The biaxial strain in its plane at which WSe2 (single layer) attains a chosen minimum optical phonon frequency

For WSe2 (single layer), we searched for the biaxial strain in its plane that brings the minimum optical phonon frequency to 171.4 cm⁻¹, allowing a deviation of 0.4 cm⁻¹, using GFN1-xTB as implemented in tblite. Runs are available at 0, +1, +2 and +4 % and at no other settings.

The first run, at +1 %, gives 178.7 cm⁻¹. This is too high, and a single run does not tell us which way to go, so we made a second run at +4 %. It gives 171.6 cm⁻¹. That result lies within the tolerance, and no further runs were needed. The search took two runs in total.